**Finding the right pressure for the lattice parameter c of MoSi2 (I4/mmm)**

In this part we want to find the pressure at which the lattice parameter c of MoSi2 (I4/mmm) reaches 7.79 Å, within 0.01 Å. To answer this we ran calculations with PET-OMat-S in UPET. The calculations could be done at 0, 4, 8 and 16 GPa only.

At 0 GPa, the result is 7.87 Å.

So far the value is too high. We know that pressure usually shortens the lattice parameters, so the next step was 4 GPa, which gave 7.83 Å.

A straight line through the last two runs reaches the target at about 8.0 GPa. The nearest setting we can use is 8 GPa, and it gives 7.79 Å.

That lies within the tolerance of the target, so no more runs are needed.